**Finding the pressure that gives SnH20Se2C8Cl4 (P2_1/c) a chosen minimum direct gap**

At which pressure does the minimum direct gap of SnH20Se2C8Cl4 (P2_1/c) come to 5.477 eV, within 0.009 eV? Calculations with DD-RSH-CAM in VASP 6.6.1 answer this. All calculations start from structures that had already been relaxed with r2SCAN+D3(BJ). Runs are available only at the following settings: 0, 0.5, 1 and 2 GPa.

A first run at 2 GPa yields 5.295 eV. Since the first value, taken at one end of the available settings, was too low, the remaining candidates all lie on a single side. Next comes 1 GPa, and it gives 5.351 eV. Going the same way a bit further, the run at 0.5 GPa gives 5.409 eV. A linear estimate from the last two runs points to about −0.09 GPa. The run is made at 0 GPa, the nearest available setting, and yields 5.476 eV. With 5.476 eV at 0 GPa, the target of 5.477 eV is met, after four runs in total.